Using r2SCAN+D3(BJ) in the unnamed code, we go through 13 crystals of space group I4_1/amd one by one, looking for a refractive index of 2.431 within 0.030. Below is the band gap of each candidate, as found in earlier calculations.

\begin{tabular}{lr}
\hline
candidate & band gap (eV) \\
\hline
HfSiO4 & 6.03 \\
NbBO4 & 3.15 \\
HfGeO4 & 5.10 \\
ThSiO4 & 5.64 \\
ZrGeO4 & 5.16 \\
TaBO4 & 4.08 \\
HfSiS4 & 2.06 \\
BaCu2O2 & 1.59 \\
ThGeO4 & 4.73 \\
ZrSiO4 & 5.28 \\
ZrO2 & 4.50 \\
BSbO4 & 2.51 \\
HfSiSe4 & 1.15 \\
\hline
\end{tabular}

Past results for crystals of space group I4_1/amd point the way: a larger band gap has mostly come with a lower refractive index, and the choice follows from that.

To start, we calculate BSbO4 and get 2.029.

Too low a value calls for a smaller band gap. The candidate HfSiSe4, with 1.15 eV, is calculated next and gives 3.105.

A straight line through the last two results puts the target at a band gap of about 2.00 eV. Of the candidates left, HfSiS4 comes nearest (2.06 eV), and it gives 2.753.

The search stops here without a match. Going by the results so far and the rule that guided the search, the crystal we are after should have a band gap between 2.06 eV and 2.51 eV, but none of the candidates not yet tried falls in that range. The closest result came from HfSiS4, at 2.753. This took three runs in total.